We look for the biaxial strain in the (100) plane that brings the maximum zone-centre phonon frequency without LO shift of WMo (Cmmm) to 237 cm⁻¹ (tolerance 1 cm⁻¹), using LDA in SIESTA 5.4.2. Runs are possible only at 0, +0.8, +1.6 and +2.4 %.

Starting at 0 %, the calculation returns 257 cm⁻¹.

The first run uses the setting at one end of the range and gives a value that is too high. Only settings on one side remain, so +1.6 % comes next. It gives 237 cm⁻¹.

The value falls within the tolerance. No further run is needed.